**Finding the strain along [110] under uniaxial stress that gives TaNb3B4 (Pm-3m) a chosen volume per atom**

The task here is to find the strain along [110] under uniaxial stress that brings the volume per atom of TaNb3B4 (Pm-3m) to 12.137 Å³, with a tolerance of 0.009 Å³. The answer comes from calculations with r2SCAN using the unnamed plane-wave code. Calculations are available only at the following settings: -1.6, -0.8, 0, +0.8 and +1.6 %.

The first run, at 0 %, gives 12.185 Å³. The value so far is too high. Since stretching a crystal usually gives it more volume, the next setting should lie on the side this indicates, so we try -1.6 %. It gives 12.092 Å³. A straight line through the last two runs reaches the target at about -0.83 %. The nearest available setting is -0.8 %, which gives 12.138 Å³. The search therefore ends after three runs, since the result is within the tolerance.